## Searching crystals that contain sulfur for a crystal of given minimum direct gap

Among 15 crystals that contain sulfur, find one with a minimum direct gap of 0.753 eV (tolerance 0.100 eV). Calculations: LDA in Elk 10.4.9, one candidate per run. All structures had been relaxed with PBE before these runs.

The table gives the mean atomic mass, known beforehand for all candidates.

```
candidate     structure  mean atomic mass (u)
GaCdS2Cl           P2/m                 56.34
Na2S       antifluorite                 26.01
CaS            P6_3/mmc                 36.07
PbS           rock salt                119.63
CdS         zinc blende                 72.23
Sc2CdS4             I-4                 47.22
MgS           rock salt                 28.18
ZnS            wurtzite                 48.72
CaS           rock salt                 36.07
GaHgS2Cl           P2/m                 73.98
Li2S       antifluorite                 15.31
GeSnTeS              Cm                 87.75
LaYS3              P3m1                 64.80
SiS2              I-42d                 30.74
CaS         zinc blende                 36.07
```

Among crystals that contain sulfur, those with a higher mean atomic mass have mostly had a smaller minimum direct gap in earlier results. That guides which candidate to try. ZnS goes first and gives a minimum direct gap of 1.819 eV. Since the value is too high, the next candidate is CdS, whose mean atomic mass is higher (72.23 u). Result: 0.771 eV. It matches 0.753 eV, which ends the search after two runs.